Selection of bismuth-doped crystals with a given change in volume per atom

Using LDA in CP2K, the change in volume per atom of 13 bismuth-doped crystals is calculated one candidate at a time until one lies within 0.100 % of 2.576 %. Values of the distance to the site's neighbours for all candidates were available from earlier calculations and are collected below.

| candidate | crystal structure | defect | mean distance to neighbours (Å) |
|---|---|---|---|
| Sb2Te3 | R-3m | Bi-doped, cell of 35 atoms | 3.008 |
| TiSnSe4 | P2/m | Bi-doped, cell of 24 atoms | 2.837 |
| Ge4Sb2Te7 | R-3m | Bi-doped, cell of 52 atoms | 2.918 |
| GeSnSe2S2 | Pm | Bi-doped, cell of 24 atoms | 2.774 |
| Pb2SeS | R-3m | Bi-doped, cell of 28 atoms | 2.899 |
| MoSnS4 | P-6m2 | Bi-doped, cell of 24 atoms | 2.652 |
| Mo2TeSe2S | P3m1 | Bi-doped, +1.6% biaxial strain in the (0001) plane, cell of 24 atoms | 2.852 |
| TiSn2S6 | C2/m | Bi-doped, cell of 27 atoms | 2.718 |
| Sb2TeSe2 | R3m | Bi-doped, +3% biaxial strain in the (0001) plane, cell of 35 atoms | 3.012 |
| Si2Ge2SnC | P3m1 | Bi-doped, cell of 24 atoms | 2.629 |
| Si3Ge5Sn2 | R3m | Bi-doped, cell of 30 atoms | 2.726 |
| TiMoTe2Se2 | P3m1 | Bi-doped, cell of 24 atoms | 2.864 |
| TiMo3Te5Se3 | P3m1 | Bi-doped, cell of 36 atoms | 2.854 |

Earlier results for bismuth-doped crystals show that those with a larger distance to the site's neighbours mostly have a smaller change in volume per atom. This trend guides the choice of candidates.

1. The first candidate is Bi-doped Si3Ge5Sn2, with a change in volume per atom of 3.278 %.
2. The value is too high, so we turn to Bi-doped GeSnSe2S2, whose distance to the site's neighbours is larger at 2.774 Å. Its result is 2.593 %.

With a result inside the tolerance, this is the crystal sought, found after two runs.